Target: a band gap of 1.305 eV ± 0.007 eV for InAlSb2 (P-4m2). Parameter varied: strain along [001] under uniaxial stress. Method: HSE06@PBE, GPAW. Before these calculations, all structures were relaxed with LDA. No setting other than -0.75, 0, +0.75 and +1.5 % can be used in the runs.

First setting: 0 %. Result: 1.327 eV. Above target, direction unknown. Second run at +0.75 %: 1.293 eV. The target of 1.305 eV falls between the results for 0 % and +0.75 %, which are neighbouring settings, and no available setting lies between them. Both results miss the tolerance. The better of the two is +0.75 %, with 1.293 eV, and a straight-line estimate puts the target at about +0.49 %.